The task: find one of 12 crystals that contain sulfur whose maximum atomic spin moment is 2.570 μB, within 0.200 μB. We calculate candidates one by one with LDA in CP2K. Before these calculations we relax all structures with PBEsol. Earlier calculations give the density of states near the Fermi level of each candidate. The table lists them.

| candidate | DOS within 0.2 eV of the Fermi level (states/eV per atom) |
|---|---|
| MnFeSeS (R3m) | 0.5 |
| La2MnNiS6 (Fm-3m) | 0.4 |
| Co3Si2SeS (R3m) | 0.7 |
| CrGe2S3 (Immm) | 0.3 |
| Co3Sn2SeS (R3m) | 0.6 |
| Na5NiSN2 (P4/mmm) | 0.5 |
| TiCr3S6 (R3) | 0.4 |
| Co3Ge2S2 (R-3m) | 0.6 |
| Mn2ZnS3 (Immm) | 0.5 |
| CoCu2SnS4 (I-42m) | 0.5 |
| MnCu2SnS4 (I-42m) | 0.1 |
| MnFeSO (R3m) | 0.9 |

Earlier results for crystals that contain sulfur show that those with a higher density of states near the Fermi level mostly have a smaller maximum atomic spin moment. We use this to guide the choice.

Co3Si2SeS goes first. It gives 0.000 μB.

Too low. TiCr3S6 has a lower density of states near the Fermi level, 0.4 states/eV per atom. Its result is 2.572 μB.

This is within the tolerance of the target, and the search stops after two runs.